### Finding the strain along [0001] under uniaxial stress that gives Ca2NCl (R-3m) the wanted volume per atom

The aim is to locate the strain along [0001] under uniaxial stress for which Ca2NCl (R-3m) has a volume per atom of 18.21 Å³, accurate to 0.02 Å³, and UPET calculations at the PET-OMAD-S level serve this purpose. Calculations are available only at -3, -2, -1 and 0 %, so the answer has to be drawn from these settings.

The opening run is made at 0 % and returns 18.42 Å³. The result so far was too high, and since stretching a crystal usually gives it more volume, the next run used -2 %, which gave 18.20 Å³.

This value is within the tolerance of the target, so no further runs were needed, and the search was complete after two runs. Interpolated between the runs, the setting for a value of precisely 18.21 Å³ is about -1.91 %.